## Which of the films with (110) faces has the ionisation energy we want

Which of 13 films with (110) faces has an ionisation energy of 3.74 eV, within 0.10 eV? To find out, we run PBE calculations in Quantum ESPRESSO, one candidate per run. Here is the mean nearest-neighbour distance for every candidate, taken from earlier calculations:

```
candidate       crystal structure                    film  mean nearest-neighbour distance (Å)
Cd5Te3S2(110)                   –  12 Å, S at the surface                               2.6836
GaN(110)              zinc blende                   6.4 Å                               1.9061
SiO2(110)                  C222_1                  13.2 Å                               1.5930
Ca4ZnO5(110)                 I4/m                   5.3 Å                               2.1475
MgO(110)                rock salt                  10.5 Å                               2.0663
AlN(110)              zinc blende                   7.8 Å                               1.8531
Ta2O5(110)                   Cmmm                  11.1 Å                               1.9146
Sc2Si2O7(110)                C2/m                  15.4 Å                               1.7197
CsAu(110)               CsCl type                  12.4 Å                               3.7045
InSb(110)             zinc blende                  14.1 Å                               2.8587
AlAs(110)             zinc blende                   8.1 Å                               2.4571
ZrO2(110)                I4_1/amd                   4.3 Å                               1.9772
Ba2ZnMoO6(110)              Fm-3m                   5.8 Å                               2.0692
```

Here is what guides the choice: among films with (110) faces, a larger mean nearest-neighbour distance mostly goes with a lower ionisation energy, going by earlier results.

The first candidate is SiO2(110), and it gives 6.51 eV. The value is too high. A crystal with a larger mean nearest-neighbour distance is taken next, InSb(110) (2.8587 Å), and gives 4.53 eV. That is too high, so a crystal with a larger mean nearest-neighbour distance comes next: CsAu(110), with a mean nearest-neighbour distance of 3.7045 Å. It gives 3.76 eV. So this is the crystal we were looking for.